Our target is a density of states near the Fermi level of 0.859 states/eV per atom, with a tolerance of 0.020 states/eV per atom. The candidates are 11 crystals that contain iron. We compute their densities of states near the Fermi level one by one with AM05 in Quantum ESPRESSO. All crystal structures had been optimized with PBEsol before the calculations. Each candidate's mean atomic mass is given below. These values are known before the search begins.

```
candidate	mean atomic mass (u)
LaFeS3 (cubic perovskite)	58
FeNi3 (Cu3Au type)	58
FeCo2Ni (P2/m)	58
GaFe6Ge2 (P-62m)	61
Fe6Ge2B (P-62m)	55
GaFe2Ru (Heusler)	71
Fe2Ni3Pt3 (P-4m2)	109
Fe2Pd (P-6m2)	73
LaFe3O6 (P3m1)	40
Fe2CoCuB4 (Imm2)	35
FePd3 (Cu3Au type)	94
```

We can use a trend found in earlier results for crystals that contain iron. In these crystals, the density of states near the Fermi level is mostly higher where the mean atomic mass is higher. That guides our choice.

A first calculation for Fe2Pd yields a density of states near the Fermi level of 1.620 states/eV per atom. This is too high. So we choose a crystal with a lower mean atomic mass: Fe2CoCuB4, with 35 u. It gives 0.529 states/eV per atom. We draw a straight line through the last two results. It reaches the target near a mean atomic mass of 46 u. The closest candidate left is LaFe3O6 (40 u), which gives 0.411 states/eV per atom. The result for LaFe3O6 moved away from the target. This goes against the rule of thumb. Clearly the mean atomic mass is not all that counts. We continue the search. We are below the target. We therefore move to a higher mean atomic mass. The candidate GaFe2Ru has 71 u and gives 1.060 states/eV per atom. From the last two points, a straight line predicts a mean atomic mass of roughly 61 u. The nearest remaining crystal is GaFe6Ge2, with 61 u. It yields 0.849 states/eV per atom. That is close enough to 0.859 states/eV per atom. This crystal is our answer.